Picking a candidate from crystals that contain vanadium with a given transverse speed of sound

The question is which of 12 crystals that contain vanadium has a transverse speed of sound of 1.91 km/s, within 0.10 km/s. The transverse speed of sound is calculated with PBEsol in VASP, one candidate at a time.

For each candidate, the volume per atom is known from earlier work. The table lists them.

```
candidate        volume per atom (Å³)
HfV5N6 (P-6m2)                    8.8
VWC (I-4m2)                      11.6
ZrV3 (Fm-3m)                     15.0
TaVN (P4/nmm)                    11.4
VP (NiAs type)                   12.9
VMoSi4 (C2/m)                    12.9
HfNbV2N4 (P3m1)                   9.6
VCu3Se3S (R3m)                   20.4
ZrV3C4 (Pm-3m)                    9.8
VGaO4 (Cmcm)                     11.5
Ta3VN2 (P3m1)                    12.6
Li3VO4 (I-42m)                   10.5
```

A rule of thumb from earlier work on crystals that contain vanadium: where the volume per atom is larger, the transverse speed of sound is mostly lower. This guides the choice here. The first candidate is HfNbV2N4, and its transverse speed of sound comes out at 4.46 km/s. We are above the target, so I chose ZrV3, which has a larger volume per atom (15.0 Å³). The calculation gives 1.95 km/s. So this crystal is the one, found after two runs.